# The band gap across crystals that contain zinc and the search for a target value

Among 10 crystals that contain zinc, we look for a band gap of 3.3 eV, within 0.1 eV, and run WC in Quantum ESPRESSO on one candidate at a time. We take the crystal structures as relaxed with PBEsol and do not relax them again. Each candidate comes with a known mean atomic mass, listed below.

```
candidate,mean atomic mass (u)
Mg3ZnSe2S2 (Cmmm),45.04
Zn5TeSe2S2 (I-4m2),67.66
MgZn5O6 (P3m1),37.27
Rb2K2ZnP2 (R3m),53.78
Zn2TeSe (Pmn2_1),84.33
SrZn2Sb2 (P-3m1),92.38
ZnWO4 (P2/c),52.20
K4ZnP2 (R-3m),40.53
Zn5Se2S3 (Cm),58.10
Sc3Zn2AlO8 (R-3m),30.04
```

Earlier results for crystals that contain zinc show that those with a higher mean atomic mass mostly have a smaller band gap. This guides the choice of candidates. Our first calculation, on MgZn5O6, returns 0.9 eV. Since the value lies below the target, we choose a lower mean atomic mass and calculate Sc3Zn2AlO8 (30.04 u), which gives 3.2 eV. With this result the search finds its crystal and stops after two runs.